Which of 12 crystals of space group Amm2 has a density of 5.74 g/cm³, within 0.10 g/cm³? I calculate the density with RPBE in SIESTA, one candidate at a time.

The mean atomic mass of each candidate is already known and is listed below.

| candidate | mean atomic mass (u) |
|---|---|
| V2SiGe3 | 58.0 |
| Ti3CoPd2Ge3 | 70.4 |
| Zr3CoPd2Ge3 | 84.8 |
| KLaHf2O6 | 63.1 |
| W2SiGe3 | 102.3 |
| KYHf2O6 | 58.1 |
| Ba2ZrTiO6 | 51.0 |
| HfTi3N2 | 58.4 |
| La2CdSn | 127.2 |
| Sr3ZrHfTiO9 | 48.3 |
| ZrTi7N4 | 40.2 |
| KScHf2O6 | 53.7 |

Earlier results on crystals of space group Amm2 link a higher mean atomic mass to a higher density in most cases, and I rely on that when picking candidates.

The first candidate is KYHf2O6. Its density comes out as 6.69 g/cm³. That is too high, so I turn to a crystal with a lower mean atomic mass: ZrTi7N4, whose mean atomic mass is 40.2 u. It gives 5.05 g/cm³. If I draw a straight line through the last two results, the target falls at a mean atomic mass of about 47.7 u. The closest remaining candidate is Sr3ZrHfTiO9, at 48.3 u, and it yields 5.72 g/cm³. This candidate is the one I wanted, found after three runs.